**Pressure needed for a chosen lattice parameter c in SnC5N8 (I-4)**

Question: at which pressure does the lattice parameter c of SnC5N8 (I-4) reach 5.526 Å, within 0.002 Å? We answer this with PBEsol calculations in VASP. The list of possible settings is fixed: 0, 3, 6 and 9 GPa. Runs at other settings are not possible.

The first run, at 6 GPa, gives 5.539 Å.

The search stands at a value that is too high. It is known that pressure usually shortens the lattice parameters. Following that, the next setting is 9 GPa. It gives 5.527 Å. That is within the tolerance of the target. The search ends here.